The search determines the pressure at which the band gap of Sr2H2BrCl (P4mm) reaches 5.98 eV to within 0.09 eV, using GLLB-SC calculations in GPAW. Structures had previously been relaxed with PBEsol. Results are available solely for 0, 4, 8, 12 and 16 GPa.

The first run, at 16 GPa, gives 5.17 eV. The next run uses 8 GPa and gives 5.95 eV. It lies on the only remaining side, because the first run, at an extreme setting, was too low. The result matches the target of 5.98 eV within the tolerance, so the search ends after two runs.